## TiTaSiGe (Pmmm): setting the strain normal to the plane through the choice of biaxial strain in the (001) plane

Which biaxial strain in the (001) plane brings the strain normal to the plane of TiTaSiGe (Pmmm) to 1.05 %, within 0.20 %? Calculations with PBEsol in VASP can answer this. It should be said that the calculations are restricted to -2, -1, +1 and +2 %.

At -2 %, the calculation gives 2.11 %. At this point the result is too high. It is known that a crystal that is stretched in a plane usually gets thinner across it, so the search moves to +1 %. This gives -0.97 %. Linearly, the target would be reached at about -1.0 %. The nearest setting available is -1 %, and it yields 0.98 %. This agrees with 1.05 % within the tolerance, so no further runs are needed.